The aim is to find the thickness of a film with (11-20) faces at which MgTe (wurtzite) attains an ionisation energy of 6.192 eV, to within 0.004 eV. Calculations with r2SCAN in VASP provide the answer. We take the geometries from an earlier relaxation with PBEsol. Runs are available at 6.8, 11.4, 16 and 20.5 Å and at no other settings.

Starting at 11.4 Å, we find 6.178 eV. We need a second point to find the direction, as the result is too low. At 16 Å, the calculation yields 6.189 eV. This meets the target of 6.192 eV within the tolerance, so no further runs are needed.